Which of these 12 crystals of space group C2/m reaches an effective hole mass of 0.258 mₑ, to within 0.040 mₑ? Candidates were calculated one by one, PBEsol in VASP. The table lists the minimum direct gap for each candidate, from previous calculations.

```
candidate    minimum direct gap (eV)
Sc3Al2GaN6                     0.669
Sc2Al2InN5                     1.937
YScAlN3                        0.392
Li2CdSiO4                      2.708
YSc2InN4                       1.238
ScAl6GaN8                      2.825
Mg2TiGeO6                      2.419
Zr3HfO8                        3.627
ScAl2In3N6                     2.224
Zn3Sb2S2Cl8                    2.779
Si2GeSnO8                      2.532
Ca2HgC3N6                      1.859
```

In crystals of space group C2/m, the minimum direct gap and effective hole mass have mostly moved together in earlier results: a larger minimum direct gap, a larger effective hole mass. That is used to pick the next candidate.

I started with YSc2InN4. Result: 0.529 mₑ. The result is too high. Sc3Al2GaN6, whose minimum direct gap is 0.669 eV and so smaller, gives 0.263 mₑ. This crystal meets the target within the tolerance. Total: two runs.